At what pressure is the band gap of CaMg2HgO4 (R3m) equal to 2.738 eV, within 0.020 eV? HSE06 calculations in the unnamed code give the answer. All geometries come from an earlier relaxation with PBE+D3(BJ). The available settings are 0, 5, 10, 15 and 20 GPa, and no others can be run.

Starting at 0 GPa gives 2.463 eV.

Starting at the extreme setting left a value that is too low. Every remaining setting lies on one side. The next run uses 10 GPa and gives 2.728 eV.

The result lies within the tolerance, so no further run is needed.